### Nb7Co6 (R-3m): finding the biaxial strain in the (0001) plane that gives the wanted volume per atom

To find the biaxial strain in the (0001) plane at which the volume per atom of Nb7Co6 (R-3m) comes to 14.338 Å³, give or take 0.020 Å³, I did a series of PET-OMat-S runs in UPET 0.3.1. The only settings available for runs are -1.5, -0.75, 0, +0.75 and +1.5 %.

First run: 0 %, result 14.452 Å³. The result so far is too high. Since stretching a crystal usually gives it more volume, I moved to -1.5 %, which gives 14.219 Å³.

The linear estimate from the last two points is about -0.73 %. I ran the closest available setting, -0.75 %, and got 14.337 Å³. This lies within the tolerance, which ends the search after three runs.